**Finding the pressure that gives GeSnS2O2 (Cmmm) the wanted density**

The task is to find the pressure that brings the density of GeSnS2O2 (Cmmm) to 5.54 g/cm³, within 0.04 g/cm³, using MACE-MPA-0 in MACE 0.3.16. The runs available to us cover 0, 4, 8, 12 and 16 GPa, and nothing in between.

Starting with 0 GPa, the result is 4.89 g/cm³. We are too low at this point. The physics helps here: pressure raises the density. So we move to 8 GPa, and that gives 5.35 g/cm³.

Put a straight line through the last two results and it crosses the target around 11.3 GPa. The closest setting on offer is 12 GPa, which gives 5.53 g/cm³. So we are within the tolerance of the target and can stop here.